Crystals of three elements screened by longitudinal speed of sound

Out of 12 crystals of three elements, one with a longitudinal speed of sound of 7.56 km/s is sought, within 0.10 km/s. Each candidate is calculated in turn with vdW-DF-C09 in SIESTA.

The known mean atomic masses of the candidates are listed below.

| candidate | structure | mean atomic mass (u) |
|---|---|---|
| Ba3Al2In2 | Immm | 99 |
| Sr3SiO | Pm-3m | 61 |
| ZnCu3O4 | Pm-3m | 40 |
| PbTiO3 | cubic perovskite | 61 |
| NiRuBi2 | P-3m1 | 144 |
| LiGaGe | half-Heusler | 50 |
| MgScAg2 | Heusler | 71 |
| LiGaSi | half-Heusler | 35 |
| GaBP2 | P3m1 | 36 |
| YHfNi4 | F-43m | 84 |
| ZnNiBi2 | P-3m1 | 136 |
| SrGa2P2 | P6_3/mmc | 58 |

In crystals of three elements, as earlier results show, the longitudinal speed of sound mostly falls as the mean atomic mass rises: a higher mean atomic mass goes with a lower longitudinal speed of sound. This guides the search. The first candidate is SrGa2P2. Its longitudinal speed of sound comes out as 5.39 km/s. That is too low, so the next candidate has a lower mean atomic mass: GaBP2, with 36 u. It gives 7.53 km/s. That settles it: this is the crystal that was looked for.